**A target maximum zone-centre phonon frequency without LO shift among crystals of space group P3m1**

The task is to find a crystal with a maximum zone-centre phonon frequency without LO shift of 187.9 cm⁻¹, within 20.0 cm⁻¹, among 11 crystals of space group P3m1. Each candidate is calculated separately with PBEsol in the unnamed code. For each candidate, the mean atomic mass is known in advance, as listed below.

| candidate | mean atomic mass (u) |
|---|---|
| Ag2AuSn | 132.9 |
| Zn3CdTe3Se | 96.3 |
| Ti2AlAg | 57.6 |
| Ga2InBN4 | 40.1 |
| TiWSiC3 | 49.3 |
| TaNb2CN2 | 67.8 |
| Ag2RhIr | 127.7 |
| AlIn5As3N3 | 72.3 |
| MgGeAsN | 46.5 |
| VW3CN3 | 82.1 |
| Al5InPN5 | 29.2 |

Among crystals of space group P3m1, a higher mean atomic mass has in earlier results mostly gone together with a lower maximum zone-centre phonon frequency without LO shift. The search draws on this tendency.

We begin with AlIn5As3N3, which gives 524.3 cm⁻¹. Since the value is too high, the next candidate should have a higher mean atomic mass. For Zn3CdTe3Se (96.3 u), the result is 198.7 cm⁻¹. The tolerance is satisfied. The search ends with this crystal.